The aim is to find, among 12 crystals that contain niobium, one with a formation energy of -0.4158 eV/atom within 0.1000 eV/atom. Candidates are calculated one at a time with MACE-MPA-0 in MACE 0.3.16.

The mean nearest-neighbour distance of every candidate is known from previous calculations and is tabulated as follows.

| candidate | mean nearest-neighbour distance (Å) |
|---|---|
| LuScTaNbO8 (P2) | 1.9750 |
| Hf2TiNbSi4 (Pmmm) | 2.6260 |
| Nb2O5 (Pmmn) | 1.8856 |
| ZrNb5C6 (C2/m) | 2.2477 |
| NbSi2BiO8 (I-4m2) | 1.7553 |
| NbCr2Si6 (C222) | 2.4758 |
| Nb5C2N3 (R-3m) | 2.2124 |
| TaNbSbAsO10 (Amm2) | 1.8460 |
| NbCo2Ir (P4/mmm) | 2.6457 |
| ZrNbNi4Si4 (Cmmm) | 2.3726 |
| NbRuPb2O6 (P4/mcc) | 2.1522 |
| Nb8Sn (I4/mmm) | 2.8463 |

For crystals that contain niobium, previous results indicate that the formation energy is mostly higher where the mean nearest-neighbour distance is larger. Candidates are chosen accordingly. The calculation for ZrNb5C6, the first candidate, gives a formation energy of -0.6162 eV/atom. The value lies below the target. The next candidate has a larger mean nearest-neighbour distance: NbCr2Si6, at 2.4758 Å, which gives -0.3729 eV/atom. The crystal therefore meets the requirement, and the search stops after two runs.